We search 11 crystals of space group Cm for an effective hole mass of 0.69 mₑ within 0.10 mₑ, running LAK in VASP for one candidate after another. All calculations start from structures relaxed with PBE.

The table lists the band gap of each candidate, taken from earlier calculations.

```json
[
  {"candidate": "HfGeSn2N4", "band gap (eV)": 1.663},
  {"candidate": "Si6GeSnC8", "band gap (eV)": 1.556},
  {"candidate": "AlGaInN3", "band gap (eV)": 1.901},
  {"candidate": "Al3InO6", "band gap (eV)": 3.418},
  {"candidate": "Al4SbAs2P", "band gap (eV)": 1.513},
  {"candidate": "MgZn6CdO8", "band gap (eV)": 1.407},
  {"candidate": "Ge2Sn2Te3Se", "band gap (eV)": 0.417},
  {"candidate": "MgZn2O3", "band gap (eV)": 2.078},
  {"candidate": "Al2Ga2InAs5", "band gap (eV)": 1.385},
  {"candidate": "Al2GaInO6", "band gap (eV)": 3.358},
  {"candidate": "Al4In4P7N", "band gap (eV)": 0.518}
]
```

Earlier results for crystals of space group Cm show that those with a larger band gap mostly have a larger effective hole mass. This guides the choice of the next candidate.

1. Starting with Ge2Sn2Te3Se, we obtain an effective hole mass of 0.19 mₑ.
2. Since the value is too low, we choose Al4In4P7N, whose band gap is larger at 0.518 eV. The result is 0.34 mₑ.
3. The value falls short. MgZn6CdO8, with a larger band gap of 1.407 eV, is tried next and gives 0.68 mₑ.

This is the crystal the search was looking for.